Tuning the effective hole mass of Sc2Ge2Te5 (P-3m1) by biaxial strain in the (0001) plane

The effective hole mass of Sc2Ge2Te5 (P-3m1) should come to 0.74 mₑ, within 0.02 mₑ. The biaxial strain in the (0001) plane that achieves this is sought with rVV10 in Quantum ESPRESSO. Runs are possible only at -3, -2, -1 and 0 %.

Starting at 0 % yields 0.80 mₑ.

Already at an end of the range, the first run gave a value that is too high. That leaves settings on one side only. Next is -1 %, which gives 0.73 mₑ.

That meets the target: -1 %, with 0.73 mₑ, after two runs.